# Selecting among films that contain gallium by surface energy

This section looks for one among 14 films that contain gallium with a surface energy of 1.9 J/m², within 0.1 J/m². Candidates are calculated one at a time with PBEsol in Quantum ESPRESSO. The table below lists the mean nearest-neighbour distance of each candidate. These values come from earlier calculations.

```
candidate	crystal structure	film	mean nearest-neighbour distance (Å)
GaInN2(010)	Pmc2_1	17.5 Å	1.985
Ga2PN(100)	Pmn2_1	5.2 Å	1.999
Al2GaInN4(010)	Cm	4.8 Å	1.873
GaInSb2(100)	Pmn2_1	8.9 Å	2.677
Ga2In2SbAs3(010)	Cm	4.2 Å	2.490
Al2GaP2N(11-20)	P3m1	3.6 Å	2.072
GaBP2(11-20)	P3m1	5.2 Å	2.026
GaAl3N4(010)	Cm	6.3 Å	1.832
Sc2GaN3(001)	I4/mmm	6.6 Å	2.098
ScGaO3(10-10)	P6_3/mmc	8.6 Å	1.960
GaInS3(11-20)	R3c	6.4 Å	2.323
GaP(110)	zinc blende	13.5 Å	2.339
Ba3GaN3(0001)	P6_3/m	14.2 Å	2.232
GaInO3(0001)	R-3	9.4 Å	1.984
```

Earlier work on films that contain gallium gives a rule. A larger mean nearest-neighbour distance mostly means a lower surface energy. The search follows this rule.

First, Ba3GaN3(0001) is calculated. The result is 0.4 J/m².

This is too low. So the next candidate should have a smaller mean nearest-neighbour distance. It is GaAl3N4(010), with a mean nearest-neighbour distance of 1.832 Å. It gives 2.2 J/m².

On a straight line through the last two points, the target lies at a mean nearest-neighbour distance of about 1.899 Å. Al2GaInN4(010), with 1.873 Å, is nearest among those left. Its result is 1.9 J/m².

This crystal fits. Three runs were made in all.